There are 9 crystals of space group P4/mmm to choose from. The aim is a basal-plane lattice thermal conductivity at 300 K of 6.6 W/(m K), within 0.4 W/(m K). Candidates are calculated one after the other with PBEsol in VASP 6.6.1.

Each candidate's Debye temperature is available from earlier calculations. These values appear in the table that follows.

```
candidate  elastic Debye temperature (K)
CaHgF4                            290.12
GaAlN2                            890.32
K2PdCl4                           188.94
LuBi2IO4                          276.37
SrCaS2                            385.99
LuBi2BrO4                         282.05
CaMgS2                            502.61
K2PtCl4                           167.33
LuBi2ClO4                         285.07
```

Among crystals of space group P4/mmm, a higher Debye temperature mostly goes with a higher basal-plane lattice thermal conductivity at 300 K. We use this to guide the search.

We begin with LuBi2BrO4. The result is 8.8 W/(m K). The result lies above the target. We therefore turn to a crystal with a lower Debye temperature: K2PdCl4, at 188.94 K. Its value is 0.6 W/(m K). A straight line through the two latest results suggests a Debye temperature of about 257.07 K. Since LuBi2IO4 lies nearest, at 276.37 K, it is calculated next. The value is 6.8 W/(m K). This crystal meets the requirement, and the search ends.